Among 11 crystals of 5 elements, we look for an effective hole mass of 0.325 mₑ, to within 0.030 mₑ, running r2SCAN in VASP 6.6.1 for one candidate after another.

Known values of the minimum direct gap, from earlier calculations, for each candidate:

| candidate | minimum direct gap (eV) |
|---|---|
| CsKLaAgCl6 (F-43m) | 4.04 |
| Al2Ga2SbAs2P (Aem2) | 1.16 |
| AlInHgTe2S2 (C2) | 1.17 |
| AlGa3InSbAs4 (Cm) | 0.55 |
| CsRbAgBiCl6 (F-43m) | 3.16 |
| LaLuTaNbO8 (P2) | 4.18 |
| CdCu2GeSe2S2 (C2) | 0.45 |
| LaTiAlPbO6 (P4_2/mmc) | 2.62 |
| ZnBeCd3Te4Se (C222) | 1.40 |
| GeP2H5CI3 (Amm2) | 1.49 |
| CsSnIBrCl (P4/mmm) | 0.40 |

For crystals of 5 elements, a larger minimum direct gap has mostly gone with a larger effective hole mass in earlier results. The choice is guided by that. First up: AlGa3InSbAs4, with an effective hole mass of 0.114 mₑ. With the value too low, AlInHgTe2S2 is tried next for its larger minimum direct gap of 1.17 eV. Result: 0.344 mₑ. With a result matching 0.325 mₑ, this crystal is the one looked for. It took two runs.